**Search among crystals that contain tin for a target longitudinal speed of sound**

Aim of this series: pick out, from 16 crystals that contain tin, a crystal with a longitudinal speed of sound of 4.422 km/s within 0.200 km/s, calculating one candidate at a time with PET-OMAD-S in UPET.

The table below records the mean nearest-neighbour distance of the candidates, taken from earlier calculations.

```
candidate    structure  mean nearest-neighbour distance (Å)
Cu5PdSn6         P-3m1                               2.5953
CdSnBiP            R3m                               2.6134
Si5SnC2             Cm                               2.0376
Cu3PtSn4          P2/m                               2.6077
SnPbSe2           R-3m                               2.9978
CsKSn2P2          P3m1                               2.8543
Si7Sn5            P3m1                               2.4818
Ag2HgSnTe3S         Cc                               2.5988
MgSnO3             R-3                               2.0436
SiGe4SnC6           Cm                               1.9565
Si3Ge3Sn4         Imm2                               2.5301
SnSeO4            Cmmm                               2.0371
TiSnN2            Ima2                               1.9954
K4AlAgSn2         C2/m                               3.1425
Zn4SiSn3P8          C2                               2.3503
Ge4SnC           I-4m2                               2.3072
```

Guide for the choice: in earlier results for crystals that contain tin, those with a larger mean nearest-neighbour distance mostly had a lower longitudinal speed of sound.

1. Run 1 was on MgSnO3. The longitudinal speed of sound came to 6.685 km/s.
2. Above target, so the search went to Ag2HgSnTe3S, whose mean nearest-neighbour distance of 2.5988 Å is larger. Result: 3.050 km/s.
3. From a straight line through the last two points, the target lay at a mean nearest-neighbour distance of about 2.3892 Å. Zn4SiSn3P8, at 2.3503 Å, was the closest match left, and it gave 5.389 km/s.
4. Fitting a straight line to the last two results pointed to a mean nearest-neighbour distance of about 2.4530 Å. Next was Si7Sn5, with 2.4818 Å, the nearest available. Result: 4.648 km/s.
5. Linear estimate from the last two results: target at a mean nearest-neighbour distance of about 2.5219 Å. Closest remaining candidate was Si3Ge3Sn4 (2.5301 Å). Result: 4.364 km/s.

That matched the target of 4.422 km/s within the tolerance, and the search among crystals stopped here.